We want to find the pressure at which the band gap of Mg2ZnCdO4 (R3m) comes to 1.48 eV, to within 0.01 eV, using PBE calculations in Quantum ESPRESSO. The available settings are 0, 1.5, 3 and 4.5 GPa, and any answer must come from this list.

The search begins at 0 GPa, with a result of 1.38 eV. The first run already used the setting at the end of the range, and its value came out too low. Only settings on one side remain, so the next run used 3 GPa, which gave 1.45 eV. A straight line through the last two runs reaches the target at about 4.3 GPa. The nearest setting available is 4.5 GPa, and it gives 1.48 eV. That result falls inside the tolerance, and the search ends after three runs.